**Li2GeTeO6 (R3): finding the biaxial strain in the (11-20) plane that gives the wanted minimum direct gap**

At which biaxial strain in the (11-20) plane does the minimum direct gap of Li2GeTeO6 (R3) come to 3.606 eV, within 0.010 eV? We run GLLB-SC calculations in GPAW to find out. These calculations start from structures that we relax beforehand with PBE. We restrict the search to -1.5, -1, -0.5 and 0 %, since the setup allows runs at these settings only.

We begin with a run at -1 %, which gives 3.689 eV. We are above the target, but one result cannot show the direction. A second run at -1.5 % gives 3.765 eV.

The last two runs define a straight line that meets the target at roughly -0.45 %. We take -0.5 %, the nearest available setting, and obtain 3.606 eV. This lies within the tolerance, and the search closes after three runs.